At which share of Pt replaced by Pd does the formation energy of Pt4Si3Ge (Pm) reach -0.6295 eV/atom, within 0.0040 eV/atom? We answer this with calculations using PBEsol in Quantum ESPRESSO 7.5. We can only run the calculations at the following settings: 0, 25, 50, 75 and 100 %. Values in between are not available.

Our first run is at 75 %. It gives -0.6165 eV/atom. Too high. To see which way the value moves, we need a second run, this time at 50 %. It gives -0.6380 eV/atom. No setting hits the target of -0.6295 eV/atom. It falls between the results for 50 % and 75 %, which sit next to each other, yet both miss by more than the tolerance. The nearest result comes from 50 %: -0.6380 eV/atom. Drawing a straight line between the two gives an estimate of about 60 %.